Tuning the volume per atom of YTaO4 (P2/c) by biaxial strain in the (010) plane

Calculations with PBE in the unnamed plane-wave code are used to find the biaxial strain in the (010) plane that brings the volume per atom of YTaO4 (P2/c) to 12.58 Å³, within 0.02 Å³. Calculations can be done at -1, 0, +1 and +2 % and at no other setting.

Starting at +1 %, the result is 12.69 Å³. It is known that stretching a crystal usually gives it more volume. With the current value too high, the search continues at -1 %, which yields 12.46 Å³.

By a linear estimate from the last two runs, the target lies at about 0.0 %. The next run is at 0 %, the nearest available setting, and gives 12.58 Å³. The result lies close enough to 12.58 Å³, so the search stops after three runs.